The question is which of 13 crystals of three elements has a volume per atom of 39.8 Å³, within 0.9 Å³. The volume per atom is calculated for one candidate at a time with PBE+D3(BJ) in VASP 6.6.1. Below are the candidates together with their mean atomic mass, which is known already.

```
candidate,mean atomic mass (u)
H16CO7 (P1),5.84
Zr4HSe8 (P-3m1),76.74
Ga8Se3S5 (Pm),59.69
Ga8TeS7 (Pm),56.86
ZrGeTe (P4/nmm),97.15
BiClO (P4/nmm),86.81
CsSnBr3 (cubic perovskite),98.27
H2C3Br (P2_1/c),19.66
YAlRh (Pnma),72.93
GaGeTe (P6_3mc),89.98
WBr2Cl2 (Cmmm),82.91
SrTiO3 (cubic perovskite),36.70
TiHSe2 (P-3m1),51.70
```

Earlier results for crystals of three elements show that those with a higher mean atomic mass mostly have a larger volume per atom, which helps guide the choice of the next candidate. First up is H16CO7, with a result of 11.3 Å³. The value falls short, so the next choice is CsSnBr3, whose mean atomic mass of 98.27 u is higher. Its result is 39.4 Å³. That matches the target of 39.8 Å³, and the search ends after two runs.